Which of the films with (11-20) faces that contain phosphorus has the electron affinity we are after?

We are looking for a crystal with an electron affinity of 3.9 eV, within 0.1 eV, among 9 films with (11-20) faces that contain phosphorus. The electron affinity of each candidate is calculated with r2SCAN in the unnamed plane-wave code, one by one. The atomic positions and cell shapes come from an earlier relaxation with PBEsol.

Previous calculations provide a starting point: the band gap of each candidate, shown here.

| candidate | crystal structure | film | band gap (eV) |
|---|---|---|---|
| Al2GaInP4(11-20) | R3m | 3.9 Å | 2.337 |
| AlInSbP(11-20) | R3m | 4.2 Å | 1.990 |
| AlB2AsP2(11-20) | P3m1 | 6.7 Å | 0.517 |
| In4As2PN(11-20) | R3m | 4.1 Å | 1.877 |
| Ga4SbAsP2(11-20) | R3m | 4.0 Å | 1.859 |
| AlGa4P2N3(11-20) | R3m | 5.1 Å | 1.195 |
| In2TlP3(11-20) | P3m1 | 8.4 Å | 1.249 |
| Al4SbP3(11-20) | R3m | 8.0 Å | 1.101 |
| ScP(11-20) | P6_3/mmc | 3.7 Å | 1.233 |

The choice is guided by a pattern seen earlier in films with (11-20) faces that contain phosphorus. Those whose band gap is larger mostly have a smaller electron affinity.

The search begins with AlB2AsP2(11-20), giving 4.7 eV. The result is above the target, so we turn to a crystal with a larger band gap, namely Ga4SbAsP2(11-20) (1.859 eV), which gives 3.6 eV. The result is below the target, so we turn to a crystal with a smaller band gap, namely ScP(11-20) (1.233 eV), which gives 4.3 eV. The value lies above the target. A crystal with a larger band gap should help, so In2TlP3(11-20) (1.249 eV) is next, giving 4.1 eV. So the search closes without a find. To reach the target of 3.9 eV, the guiding rule and the numbers gathered so far call for a band gap between 1.249 eV and 1.859 eV. None of the candidates left to try sits there, and the nearest value we saw was 4.1 eV, for In2TlP3(11-20).